We sought the strain along [111] under uniaxial stress at which NiSi (P2_13) had a density of 6.380 g/cm³, within 0.004 g/cm³, and answered the question with MACE-MPA-0 in MACE 0.3.16. No settings other than 0, +1.2, +2.4 and +3.6 % could be used for the runs.

A first run was made at 0 %. It gave 6.432 g/cm³.

The value obtained so far was too high. Since stretching a crystal usually lowers its density, the next run used +1.2 %, which gave 6.407 g/cm³.

A straight line through the last two runs reached the target at about +2.5 %. The nearest available setting was +2.4 %, which gave 6.380 g/cm³.

It fell within the tolerance, so the search stopped at this point.